Calculations with PBE in SIESTA 5.4.2 are used to find the pressure at which TaMo5N6 (C2/m) has a lattice parameter c of 7.582 Å, to within 0.002 Å. The choice is limited to 0, 2, 4 and 6 GPa, because runs were possible only at these settings.

The first run, at 0 GPa, gives 7.595 Å. Up to this point the value was too high. It is known that pressure usually shortens the lattice parameters, so the search moved to 4 GPa and obtained 7.569 Å. A linear estimate from the last two runs puts the target at about 2.0 GPa, so the next run is at 2 GPa, the nearest setting available. It gives 7.582 Å. This meets the target within the tolerance, which ended the search.